You wanted to know what thickness of a hydrogen-capped film with (111) faces brings the electron affinity of Si (diamond) to 3.31 eV, give or take 0.02 eV. I ran HSEsol calculations in VASP to find out. The crystal structures themselves come from an earlier relaxation with PBEsol. We can run at 6.3, 9.4, 12.6 and 15.7 Å, but not at anything in between or beyond those.

A first calculation at 12.6 Å came out at 3.62 eV. Since the result is above the target and one run says nothing about the direction, I ran a second calculation at 9.4 Å, which came to 3.53 eV. Since the value moved towards the target without reaching it, I carried on in the same direction to 6.3 Å, which gave 3.31 eV. That falls within the tolerance, so no further runs were needed.